**Screening crystals that contain selenium for a target bulk modulus**

Calculations with PET-OMAD-S in UPET 0.3.1, one candidate at a time, are used to find which of 11 crystals that contain selenium has a bulk modulus of 50 GPa, allowing 1 GPa.

The table below gathers the mean nearest-neighbour distance of each candidate, taken from earlier calculations.

\begin{tabular}{lrr}
\hline
candidate & structure & mean nearest-neighbour distance (Å) \\
\hline
Na8Se3S & Pm-3m & 2.88 \\
Cd6SeS5 & P31m & 2.53 \\
ZnCd4Se3S2 & Imm2 & 2.48 \\
GaCuSe2 & I-42d & 2.39 \\
GePbTeSe & R3m & 2.92 \\
ZnCuAgSiSe4 & I-4 & 2.37 \\
Ca4TeSe3 & Pm-3m & 2.99 \\
Hg5Se4S & R3m & 2.62 \\
Ga4Cu2P2Se3S & C2 & 2.33 \\
Cd2Hg2SeS3 & P3m1 & 2.55 \\
Ni3Pb2Se2 & R-3m & 2.44 \\
\hline
\end{tabular}

The choice is guided by a trend seen in earlier results for crystals that contain selenium: those with a larger mean nearest-neighbour distance mostly have a lower bulk modulus.

First in line is ZnCuAgSiSe4, with a calculated bulk modulus of 66 GPa. Since the value is above the target, the search moves to a crystal with a larger mean nearest-neighbour distance, namely Hg5Se4S (2.62 Å), which gives 51 GPa. This result is close enough to the target of 50 GPa, which makes this crystal the one sought.